The target is a lattice parameter a of 3.29 Å ± 0.01 Å for TiAu (CsCl type). The required pressure is found from EAM runs in LAMMPS. Calculations are available only at 0, 2.5, 5 and 7.5 GPa.

A first calculation at 0 GPa yields 3.31 Å. With the value too high, the next step follows from physics: pressure usually shortens the lattice parameters. Hence 2.5 GPa, giving 3.29 Å. This is within tolerance, and the search ends.